The question now is at which biaxial strain in the (001) plane the mean nearest-neighbour distance of AuSn2Pb2 (Ccc2) reaches 2.9258 Å, to within 0.0006 Å. I answer it with r2SCAN calculations in VASP 6.6.1. For this question I work with the settings -1, 0, +1 and +2 % only, because those are the ones at which a run can be done.

Starting at 0 %, I find 2.9285 Å. I have a value that is too high. Because stretching a crystal usually moves its atoms apart, the next setting to try is −1 %, and it yields 2.9262 Å. That is within the tolerance, so I stop here.